# Searching among crystals that contain nickel for a chosen mean nearest-neighbour distance

The question is which of 10 crystals that contain nickel has a mean nearest-neighbour distance within 0.0100 Å of 2.5486 Å. Calculations with vdW-DF-C09 in SIESTA are made for one candidate after another. The table below gives the known mean atomic mass for every candidate.

```
candidate       structure  mean atomic mass (u)
TiNi2Sn           Heusler                  71.0
Al4CoNi2Cu           Pmmm                  43.5
TiAlNi2           Heusler                  48.1
Ti3NiSi8            Pm-3m                  35.6
Ni4Si3Ge               R3                  49.0
Al8CoNiRh2Ru4        Cmmm                  59.0
Ni3Si          Cu3Au type                  51.0
YHfNi4              F-43m                  83.7
CoNi2Cu3P3           Amm2                  51.1
NiH2O2              P-3m1                  18.5
```

Earlier results for crystals that contain nickel point to a relation between mean atomic mass and mean nearest-neighbour distance. A higher mean atomic mass mostly comes with a larger mean nearest-neighbour distance. The search is guided by this relation.

The first candidate, Al4CoNi2Cu, gives 2.4876 Å. Being below the target, this calls for a candidate with a higher mean atomic mass. TiAlNi2, at 48.1 u, gives 2.5337 Å. A straight line through the last two points indicates a mean atomic mass of about 49.6 u, and Ni4Si3Ge, whose mean atomic mass of 49.0 u is the nearest among the rest, returns 2.3798 Å. The result for Ni4Si3Ge moved away from the target, against the rule of thumb. The mean atomic mass is therefore not all that counts. A result that is too low calls for a higher mean atomic mass. The candidate Al8CoNiRh2Ru4 has 59.0 u. It yields 2.5447 Å. The target was 2.5486 Å, and this result lies within the tolerance. This crystal is therefore the one that was sought.